Solution: choosing one of the crystals of space group C2/m by its density

Here I look among 13 crystals of space group C2/m for one with a density of 4.43 g/cm³ within 0.10 g/cm³, calculating each candidate in turn with r2SCAN+D3(BJ)-ATM in the unnamed code.

Below is the mean atomic mass of every candidate, known before the search.

| candidate | mean atomic mass (u) |
|---|---|
| MgCdCl4 | 46.4 |
| Ba2TaBiO6 | 76.1 |
| Ti3Br2Cl4F6 | 37.3 |
| Sn2O3 | 57.1 |
| Zr3Se4S2 | 72.6 |
| MgSiO3 | 20.1 |
| SrCaZn4P4 | 51.3 |
| SrCa4O5 | 32.8 |
| Li2GaInO4 | 32.8 |
| Nb2PdSe2S4 | 64.3 |
| HfTiO4 | 48.4 |
| Ti3Br4Cl2F6 | 43.2 |
| V2O5 | 26.0 |

Among crystals of space group C2/m, a higher mean atomic mass has mostly gone with a higher density in earlier results, and this guides my choice.

I begin with MgSiO3 and get a density of 3.37 g/cm³. To bring the value up I need a higher mean atomic mass, so I calculate SrCa4O5 (32.8 u) and find 3.80 g/cm³. The straight line through the last two results crosses the target at a mean atomic mass of about 51.4 u. I therefore calculate SrCaZn4P4 (51.3 u), which gives 4.37 g/cm³. This crystal is the answer, and I need no further candidates.